The search looks for the biaxial strain in the (001) plane that brings the minimum direct gap of Ba2LaNbO6 (C2/m) to 3.149 eV within 0.006 eV, using PBE calculations in SIESTA. Calculations can be run at -3.6, -2.4, -1.2 and 0 % and at no other settings.

Run 1 at 0 %: 3.104 eV. The value from the first run, made at an end of the range, is too low. The settings left all lie on one side. The next run uses -2.4 % and yields 3.188 eV.

The linear estimate from the last two runs is about -1.3 %. The next run uses the nearest available setting, -1.2 %, and gives 3.149 eV. The result lies within the tolerance of the target, and the search stops after three runs.